### Finding a target formation energy among crystals that contain phosphorus

Question: which of 13 crystals that contain phosphorus reaches a formation energy of -0.42 eV/atom, within 0.02 eV/atom? Candidates are taken one by one and calculated with LDA in VASP 6.6.1. The table below gives the known mean atomic mass of each candidate.

<table>
<tr><th>candidate</th><th>mean atomic mass (u)</th></tr>
<tr><td>B6PN5 (P-62m)</td><td>14</td></tr>
<tr><td>Al2BAsP2 (P3m1)</td><td>34</td></tr>
<tr><td>Ga5SbAs2P2 (I-4m2)</td><td>68</td></tr>
<tr><td>InBSbP (P3m1)</td><td>70</td></tr>
<tr><td>BiPTe2Se (R3m)</td><td>115</td></tr>
<tr><td>Li5MoAsPN (Pmmm)</td><td>28</td></tr>
<tr><td>Al4AsP3 (R3m)</td><td>34</td></tr>
<tr><td>Pd3P (I-4)</td><td>88</td></tr>
<tr><td>In2SbP (P-4m2)</td><td>96</td></tr>
<tr><td>Al2AsP (R3m)</td><td>40</td></tr>
<tr><td>Al4B4AsP3N4 (P-6m2)</td><td>23</td></tr>
<tr><td>HfMoPC (P3m1)</td><td>79</td></tr>
<tr><td>GaIn2P3 (Imm2)</td><td>65</td></tr>
</table>

To choose among the candidates, we use what earlier results show for crystals that contain phosphorus: a higher mean atomic mass mostly comes with a higher formation energy.

1. Candidate 1 is In2SbP. The calculation gives -0.10 eV/atom.
2. Too high, so a lower mean atomic mass is wanted next. GaIn2P3, with 65 u, gives -0.27 eV/atom.
3. From the last two results, a straight line meets the target at a mean atomic mass of roughly 38 u. Among those left, Al2AsP is nearest with 40 u, and its result is -0.53 eV/atom.

No crystal was found. Over three runs, the results narrowed the expected mean atomic mass to the range from 40 u to 65 u, and the rule used for the search points to the same range. None of the remaining candidates has a mean atomic mass there. Al2AsP came closest, with -0.53 eV/atom.